Search for the biaxial strain in the (0001) plane that yields a specified band gap in Mo2Te3Se (P3m1)

The biaxial strain in the (0001) plane at which the band gap of Mo2Te3Se (P3m1) reaches 0.916 eV, within 0.005 eV, is determined from calculations with HSE06@PBE in GPAW 26.7.0. The structures used here were obtained from a previous relaxation with PBE+D3(BJ). Runs are possible at -1.5, -0.75, 0, +0.75 and +1.5 % only, and no other settings were considered.

At 0 %, a value of 0.858 eV is obtained. A second run is required because the first value lies below the target and a single point does not indicate the direction. At -0.75 %, 0.884 eV is obtained.

A straight line through the last two results reaches the target at about -1.67 %. The nearest available setting, -1.5 %, gives 0.916 eV. The result therefore agrees with the target of 0.916 eV within the tolerance, so no further runs were made. In total, three runs were required.